The aim is to find the strain along [11-20] under uniaxial stress at which the maximum zone-centre phonon frequency without LO shift of BN (P6_3/mmc) reaches 1334.5 cm⁻¹, within 2.0 cm⁻¹. Calculations with rev-vdW-DF2 in VASP 6.6.1 are used. Results can be obtained for -0.8, 0, +0.8 and +1.6 %, but not for intermediate or other settings.

We start at 0 % and obtain 1345.7 cm⁻¹.
The result exceeds the target, but one run cannot show the direction. A second run, at +1.6 %, yields 1325.1 cm⁻¹.
Fitting a straight line to the last two runs puts the target near +0.87 %. At +0.8 %, the nearest available setting, the result is 1335.3 cm⁻¹.
The result meets the target of 1334.5 cm⁻¹ within tolerance, so the search stops here, after three runs.